Candidates are 12 crystals that contain selenium. Want minimum direct gap at 1.2 eV, within 0.1 eV. PBE in Quantum ESPRESSO, one at a time. Note on geometry. Relaxed earlier with PBEsol, a different method. Table of candidates with their known mean atomic mass:

```
candidate         mean atomic mass (u)
CdSe2 (Pa-3)                        90
Zn2SeS (P-4m2)                      60
K4TiSe4 (P-43m)                     58
CdPb3Se4 (R-3m)                    131
Pb4TeSe3 (R-3m)                    149
ZnCd2SeS2 (Imm2)                    72
Pb2SeS (Pmn2_1)                    131
Cd2SeS (P-4m2)                      84
NbCu3Se4 (P-43m)                    75
Pb6SeS5 (P-6m2)                    124
Hg4Pb4SeS7 (Cm)                    121
Cd2SeS (P3m1)                       84
```

For crystals that contain selenium, a higher mean atomic mass mostly goes with a smaller minimum direct gap. That is from earlier results. We use it to pick the next candidate. Started with CdPb3Se4. Got 0.4 eV. This is below the target, so a crystal with a lower mean atomic mass is next: CdSe2, with 90 u. It gives 0.8 eV. Under target, so lower mean atomic mass next. Candidate ZnCd2SeS2, mean atomic mass 72 u. Result: 1.2 eV. So this crystal meets the target of 1.2 eV. Search finished after three runs.